# The share of Ti replaced by Zr at which TiSiGe (F222) reaches the wanted lattice parameter b

For TiSiGe (F222), we want a lattice parameter b of 8.6826 Å (within 0.0200 Å) and ask which share of Ti replaced by Zr gives it. Calculations with r2SCAN in the unnamed code were used to find out. Our choice was restricted to the settings we could actually run, which were 0, 25, 50, 75 and 100 %.

The run at 100 % comes out at 8.8488 Å. The value from the first run, at the extreme setting, was too high. With only one direction left to go, we moved on to 50 %. This run gave 8.6734 Å.

This meets the target of 8.6826 Å within the tolerance, which ends the search. An interpolation between the runs puts the exact value of 8.6826 Å at about 52.6 %.